It is to be determined which of 14 crystals that contain cadmium reaches a Debye temperature of 164.7 K, with a tolerance of 7.0 K. The calculations are run one candidate at a time in GPAW 26.7.0, with PBEsol. The volume per atom of each candidate, known from earlier calculations, is listed in the table below.

```json
[
  {"candidate": "MgZn2CdS4 (P3m1)", "volume per atom (Å³)": 21.334},
  {"candidate": "Be3CdSe3S (R3m)", "volume per atom (Å³)": 18.781},
  {"candidate": "Cd3Hg3Se5S (P3m1)", "volume per atom (Å³)": 27.963},
  {"candidate": "Zn2CdHgS4 (P3m1)", "volume per atom (Å³)": 22.023},
  {"candidate": "ZnCdTe2 (R3m)", "volume per atom (Å³)": 30.750},
  {"candidate": "MgZnCd2Se4 (Pm)", "volume per atom (Å³)": 26.027},
  {"candidate": "CsCd4P3 (P4/mmm)", "volume per atom (Å³)": 25.108},
  {"candidate": "MgCd2Te2S (I-4m2)", "volume per atom (Å³)": 30.311},
  {"candidate": "Mg2ZnCdSeS3 (Amm2)", "volume per atom (Å³)": 22.960},
  {"candidate": "Zn3CdSeS3 (P3m1)", "volume per atom (Å³)": 21.282},
  {"candidate": "Y4CdHg3 (Im-3m)", "volume per atom (Å³)": 24.761},
  {"candidate": "ZnCdHgTe3 (P3m1)", "volume per atom (Å³)": 31.988},
  {"candidate": "Ca3CdO4 (Pm-3m)", "volume per atom (Å³)": 13.397},
  {"candidate": "CdSnSb2 (I-42d)", "volume per atom (Å³)": 33.934}
]
```

Earlier results for crystals that contain cadmium show that those with a larger volume per atom mostly have a lower Debye temperature. This was used to guide the choice of candidates. For Mg2ZnCdSeS3, the first candidate, a Debye temperature of 274.2 K is calculated. The value lies above the target, and a candidate with a larger volume per atom is taken: Cd3Hg3Se5S (27.963 Å³), which gives 161.7 K. This crystal matches the target of 164.7 K within the tolerance and is taken as the result of the search.